This search goes through 10 single layers to find an effective hole mass of 0.47 mₑ within 0.02 mₑ. The calculations use rev-vdW-DF2 in VASP, one candidate at a time. We list the band gap of the candidates in the table below. The values are taken from earlier calculations.

| candidate | band gap (eV) |
|---|---|
| Ge2PBr | 1.22 |
| InBr | 2.54 |
| GeTe | 0.86 |
| WMoTeSe3 | 1.31 |
| HfPtSe2S2 | 0.52 |
| Sn4Te2SeS | 0.61 |
| Hf3Se5S | 0.63 |
| CdPTe3 | 0.71 |
| SnS2 | 1.49 |
| Ge3SnSe4 | 1.07 |

Among single layers, a larger band gap mostly goes with a larger effective hole mass. This is known from earlier results. We use it to choose the next candidate.

1. Starting with HfPtSe2S2, the result is 0.32 mₑ.
2. The result is below the target. A larger band gap is chosen next: Ge3SnSe4, with 1.07 eV, which gives 0.20 mₑ.
3. Against expectation, the result for Ge3SnSe4 is further from the target. The band gap gives only a rough guide. Since the value is too low, InBr is taken next for its larger band gap of 2.54 eV. The result is 0.62 mₑ.
4. The result is above the target. A smaller band gap is chosen next: SnS2, with 1.49 eV, which gives 0.47 mₑ.

This value is within the tolerance. The search ends with this crystal, after four runs.